The question addressed is which of 9 films that contain silicon has a minimum direct gap of 5.62 eV, within 0.07 eV. The minimum direct gap is calculated one candidate at a time with PBE in VASP.

For each candidate, the mean nearest-neighbour distance has been determined in earlier calculations. These values are collected in the table below.

| candidate | crystal structure | film | mean nearest-neighbour distance (Å) |
|---|---|---|---|
| Si5SnC6(10-10) | P31m | 9.5 Å | 1.8598 |
| SiPbC2(11-20) | P3m1 | 5.1 Å | 1.8503 |
| SnSiO4(001) | P2_1 | 9.4 Å | 1.7019 |
| Al4SiO8(001) | C2/m | 22.3 Å | 1.7790 |
| Si2SnC3(100) | Imm2 | 6.5 Å | 1.8742 |
| Si3GeO8(001) | Immm | 9.2 Å | 1.7659 |
| ZnSiP2(11-20) | P3m1 | 7.6 Å | 2.2354 |
| ZnAg2SiSe4(100) | I-4 | 9.0 Å | 2.3690 |
| SiCO4(010) | – | 8 Å, O at the surface | 1.4126 |

The selection is guided by a trend seen in earlier results for films that contain silicon: where the mean nearest-neighbour distance is larger, the minimum direct gap is mostly smaller. A first calculation was made for SiPbC2(11-20), giving 0.49 eV. Since the result was too low, SiCO4(010) was chosen next for its smaller mean nearest-neighbour distance of 1.4126 Å. A value of 5.58 eV was obtained. The target of 5.62 eV is met by this crystal, so the search is ended here.